Finding the share of Na replaced by Li at which Na2O (antifluorite) has the desired volume per atom

At what share of Na replaced by Li does the volume per atom of Na2O (antifluorite) reach 7.656 Å³, within 0.300 Å³? This is determined by calculations with LDA in Quantum ESPRESSO. Only the settings 0, 25, 50, 87.5 and 100 % are available for runs.

The first run, at 87.5 %, gives 8.405 Å³. This is too high. One run does not show which direction to take, so a second run is made at 100 %. It gives 7.591 Å³. This agrees with the target of 7.656 Å³ within the tolerance. The search stops. Interpolating between the runs gives about 99.0 % for a value of exactly 7.656 Å³.